It is to be found which of 16 crystals of space group I4/mcm reaches a volume per atom of 9.737 Å³ to within 0.800 Å³. For this, r2SCAN calculations in VASP 6.6.1 are run on one candidate at a time. The table below lists the known mean atomic mass of each candidate.

| candidate | mean atomic mass (u) |
|---|---|
| Zr2Ir | 124.9 |
| Ta2B | 124.2 |
| RbInTe2 | 113.9 |
| RhPb2 | 172.4 |
| Zr2Ga | 84.1 |
| CaMoO3 | 36.8 |
| Nb5Ge3 | 85.3 |
| In5Bi3 | 150.1 |
| WP2 | 81.9 |
| Cr2B | 38.3 |
| CsAgF3 | 59.6 |
| CaSnO3 | 41.4 |
| NbV4Si3 | 47.6 |
| ZnSnO3 | 46.4 |
| ScAlO3 | 24.0 |
| AlGaTe2 | 88.0 |

Among crystals of space group I4/mcm, a higher mean atomic mass has mostly been found together with a larger volume per atom in earlier results. The choice of the next candidate is guided by this. A first calculation was made for ZnSnO3, giving 11.760 Å³. The last result lies above the target, which points to a crystal with a lower mean atomic mass. CaMoO3, at 36.8 u, produces 11.903 Å³. With CaMoO3, the result moved in the wrong direction, contrary to the rule of thumb. The mean atomic mass alone is evidently not decisive, and the search was carried on. Since the result was too high, ScAlO3 was chosen next for its lower mean atomic mass of 24.0 u. A value of 9.350 Å³ was obtained. With this result, the crystal sought is identified, and the search is stopped.